**Crystals that contain silver screened for a target maximum zone-centre phonon frequency without LO shift**

The question addressed here is which of 9 crystals that contain silver reaches a maximum zone-centre phonon frequency without LO shift of 149 cm⁻¹, with a tolerance of 20 cm⁻¹. It is answered by calculating the maximum zone-centre phonon frequency without LO shift with PBE in VASP, candidate by candidate.

For each candidate, the volume per atom is available from earlier work and appears in the table below.

```
candidate   structure  volume per atom (Å³)
LaAgO2       P6_3/mmc                 19.69
Li6AgBiO6        R-3m                 10.81
Al2CuAg          P2/m                 15.40
AgS3            Im-3m                 17.56
NiAg3            Cmmm                 16.04
AgBr        rock salt                 24.88
CdAg2Pb          Pmm2                 22.25
Al2CuAg          Imm2                 15.37
Cs2AgAsCl6      Fm-3m                 29.46
```

Previous results for crystals that contain silver suggest that the maximum zone-centre phonon frequency without LO shift is mostly lower when the volume per atom is larger, and the candidates are chosen accordingly.

Calculated first, AgBr gives a maximum zone-centre phonon frequency without LO shift of 68 cm⁻¹. Too low. The search turns to CdAg2Pb, whose volume per atom of 22.25 Å³ is smaller, and finds 121 cm⁻¹. Linear estimation from the two latest results points to a volume per atom near 20.86 Å³. The remaining candidate closest to this is LaAgO2 (19.69 Å³), for which the result is 595 cm⁻¹. The search ends here without a match. Judging by the results obtained so far and by the rule that guided the search, the crystal sought should have a volume per atom between 19.69 Å³ and 22.25 Å³, yet none of the candidates not yet computed falls within that interval. The closest value found was that of CdAg2Pb, at 121 cm⁻¹.